## The density of crystals that contain scandium and the choice of a candidate

Here the task is to find, among 16 crystals that contain scandium, a crystal with a density of 6.07 g/cm³, within 0.20 g/cm³. The density is calculated in VASP with PBEsol, candidate by candidate.

Below, each candidate is listed with its mean atomic mass, which is already known.

| candidate | mean atomic mass (u) |
|---|---|
| Y2ScInN4 (I-4m2) | 49.20 |
| ScTaGa2Ni2 (Pmc2_1) | 80.46 |
| Sc2BN3 (P-3m1) | 23.79 |
| ScAuSi (P-62m) | 90.00 |
| Y3Sc2B3N8 (Pm) | 31.32 |
| ScBiO3 (P4mm) | 60.39 |
| ScGa2Ni2 (I4/mmm) | 60.36 |
| CaMg4Sc (F-43m) | 30.38 |
| Sc3AlInN5 (Cm) | 34.67 |
| ScZrHf2N (Cmcm) | 101.43 |
| CaSc2FeO6 (R-3) | 28.18 |
| YSc4N5 (I4/mmm) | 33.88 |
| ScH3O3 (P6_3/m) | 13.71 |
| ScTaGa2 (Pmn2_1) | 91.34 |
| ScZr3HfAlN2 (P3m1) | 69.01 |
| Sc2AlIn3N6 (P31m) | 45.45 |

Previous results for crystals that contain scandium show mean atomic mass and density rising mostly together, those with a higher mean atomic mass having a higher density. This guides the selection.

The calculation for the first candidate, ScZr3HfAlN2, yields 6.82 g/cm³. The value exceeds the target, so the search moves to a lower mean atomic mass, taking ScGa2Ni2 (60.36 u). Its result is 6.84 g/cm³. Contrary to the rule of thumb, the result for ScGa2Ni2 moved away from the target. The mean atomic mass does not settle the matter, so further candidates follow. Since the value is too high, Y2ScInN4 is chosen next for its lower mean atomic mass of 49.20 u. It yields 6.21 g/cm³. The value matches 6.07 g/cm³ within the tolerance, so this is the crystal sought.